For Pt2SnPb7 (Cm), the density is to be brought to 12.449 g/cm³, within 0.010 g/cm³, by varying the biaxial strain in the (001) plane. Calculations with PBEsol in VASP supply the values. Runs can be performed at -1, -0.5, 0, +0.5 and +1 % and at no other settings.

A first calculation at 0 % yields 12.324 g/cm³.

It is established that stretching a crystal usually lowers its density. With the value so far too low, the search continues at −1 %. The result is 12.451 g/cm³.

This meets the tolerance. The search is complete.

Exactly 12.449 g/cm³ would correspond, by interpolation, to about −0.984 %.